For PdPtSi2 (Pmn2_1), we search for the strain along [100] under uniaxial stress that brings the volume per atom to 15.222 Å³, allowing a deviation of 0.008 Å³. All runs use SevenNet-0 in SevenNet 0.13.0. Only the following settings are available for runs: -1.2, 0, +1.2 and +2.4 %.

At 0 %, the starting point, the result is 15.241 Å³. The value so far is too high. Since stretching a crystal usually gives it more volume, the next setting should be -1.2 %. The run at -1.2 % gives 15.201 Å³. Between -1.2 % and 0 %, which are adjacent settings, the result crosses the target of 15.222 Å³. Neither of them is within the tolerance, however. Of the two, 0 % comes closest with 15.241 Å³. Drawing a straight line between the two results, we would expect the target at about -0.6 %.